This search looks for the biaxial strain in the (010) plane that brings the density of MgSiO3 (P2_1/c) to 3.121 g/cm³ within 0.006 g/cm³. All runs use SevenNet-l3i5 in SevenNet 0.13.0. Runs are possible only at the following settings: -1.6, -0.8, 0, +0.8 and +1.6 %.

Starting at 0 %, the calculation gives 3.090 g/cm³.
The value so far is too low. Because stretching a crystal usually lowers its density, the next run uses -0.8 %, which gives 3.122 g/cm³.
With this result inside the tolerance, no further runs are needed.